To find the thickness of a film with (100) faces that brings the density of states near the Fermi level of Hf3Si2 (P4/mbm) to 1.26 states/eV per atom (within 0.02 states/eV per atom), I ran a series of PBEsol calculations with GPAW. You can't pick an arbitrary value here. Runs are possible only at 3.5, 7, 10.5 and 14 Å.

Starting at 7 Å, the run gives 1.07 states/eV per atom. This falls short of the target. To find out which way to move, the next run is at 10.5 Å, and it comes out at 0.87 states/eV per atom. The result moved away from the target, so I went the other way, to 3.5 Å, which gives 1.25 states/eV per atom. The result is within the tolerance around the target, which ends the search after three runs.

Below is a summary of every calculation mentioned above, listed in the order it was done.

| thickness (Å) | DOS within 0.2 eV of the Fermi level (states/eV per atom) |
|---|---|
| 7 | 1.07 |
| 10.5 | 0.87 |
| 3.5 | 1.25 |